Which of the crystals of space group P3m1 has the wanted effective electron mass?

The goal is an effective electron mass of 0.244 mₑ, within 0.020 mₑ. The candidates are 16 crystals of space group P3m1. We calculate them one after the other with PBE, using Quantum ESPRESSO.

For each candidate, the minimum direct gap is known from earlier work. Here are the values.

| candidate | minimum direct gap (eV) |
|---|---|
| Mg3Zn2CdS6 | 1.9 |
| YGaBN3 | 1.3 |
| ZnCd5SeS5 | 0.7 |
| AlGa2P3 | 1.8 |
| Zn3Cd3Se5S | 0.6 |
| LiAuCl2 | 1.2 |
| Cs3SbAsBr9 | 2.0 |
| Al3GaIn2N6 | 0.8 |
| Zn2TeSe | 0.4 |
| Sc3Al3Ga2N8 | 2.6 |
| Ti3Pt3SiGe2 | 1.3 |
| Pb8Te3Se4S | 1.0 |
| MgZn5O6 | 1.0 |
| La2YAlO6 | 3.0 |
| Sc5AlIn2N8 | 1.5 |
| Pb3TeSeS | 0.6 |

For crystals of space group P3m1, earlier results show that a larger minimum direct gap mostly goes with a larger effective electron mass. We use this to pick the next candidate.

We start with ZnCd5SeS5. Its effective electron mass comes out as 0.111 mₑ. The result is too low. Next comes a crystal with a larger minimum direct gap. We take YGaBN3 (1.3 eV) and get 0.231 mₑ. So this crystal is the one we wanted. We stop.